**Mean nearest-neighbour distance of BaFeCoAs2 (I-4m2) and the biaxial strain in the (001) plane required for a given value**

Which biaxial strain in the (001) plane gives BaFeCoAs2 (I-4m2) a mean nearest-neighbour distance of 2.5177 Å, to a tolerance of 0.0020 Å? Runs with PBEsol in VASP settle the question. Runs can be performed only at -2, -1, 0, +1 and +2 %.

The search begins at 0 %, which gives 2.5044 Å.

Given that stretching a crystal usually moves its atoms apart, a value that is too low points towards +2 %. The run at that setting gives 2.5208 Å.

With the target between the values for 0 % and +2 %, the next calculation is made at +1 %, yielding 2.5125 Å.

No available setting meets the target. Settings +1 % and +2 % are adjacent and bracket 2.5177 Å, yet both miss it by more than the tolerance. The nearer result, 2.5208 Å, comes from +2 %, and a straight line between the two results crosses the target at roughly +1.6 %.